A search of crystals of space group P2/c that contain oxygen for a given band gap

Among 8 crystals of space group P2/c that contain oxygen, one with a band gap of 1.556 eV, within 0.100 eV, is sought. Calculations use LDA in GPAW, one candidate per run. Geometries come from an earlier relaxation with r2SCAN.

Candidates and their mean atomic mass, known beforehand:

| candidate | mean atomic mass (u) |
|---|---|
| TaInO4 | 59.96 |
| NbInO4 | 45.29 |
| YTaO4 | 55.64 |
| VInO4 | 38.29 |
| LuTaO4 | 69.99 |
| Na3BiO4 | 42.74 |
| GeSnO4 | 42.56 |
| VGaO4 | 30.78 |

Among crystals of space group P2/c that contain oxygen, a higher mean atomic mass has mostly gone with a larger band gap in earlier results. The search uses this to choose candidates. The search starts with TaInO4: band gap is 3.518 eV. VInO4 follows, chosen for its lower mean atomic mass of 38.29 u. Result: 1.504 eV. This is close enough to 1.556 eV. The crystal sought has been found after two runs.